# How we set the in-plane stress of TiTaSe2S2 (C2/m) by changing the biaxial strain in the (100) plane

The question was at which biaxial strain in the (100) plane the in-plane stress of TiTaSe2S2 (C2/m) would reach 1.77 GPa, within 0.20 GPa, and we answered it with PBE+D3(BJ) calculations in VASP. Only the settings -1.5, -0.75, +0.75 and +1.5 % are admissible for the calculations.

To begin with we ran at +0.75 %, and the result was 1.29 GPa.

At this point the value was too low. We knew that more stretching needs more tensile stress, so we moved to +1.5 %, which gave 2.52 GPa.

So the search ended without a setting that hit 1.77 GPa. The results for +0.75 % and +1.5 % sat on either side of it, and no setting lay between those two. Neither was within the tolerance. The nearer was +0.75 %, giving 1.29 GPa. By linear interpolation the target would have been reached at about +1.04 %.